# Sn (I4_1/amd): adjusting strain along [100] under uniaxial stress to reach a set minimum optical phonon frequency

To find the strain along [100] under uniaxial stress at which the minimum optical phonon frequency of Sn (I4_1/amd) comes to 43.5 cm⁻¹ within 0.4 cm⁻¹, we ran PBEsol calculations in GPAW. Calculations could be set up at -3.6, -2.4, -1.2 and 0 % and at no other settings.

Starting at 0 %, we obtained 44.7 cm⁻¹. After the first run at the end of the range gave too high a value, the only settings left were on one side of it. We ran -1.2 % next. The result was 43.5 cm⁻¹. This was within the tolerance, so the search ended after two runs.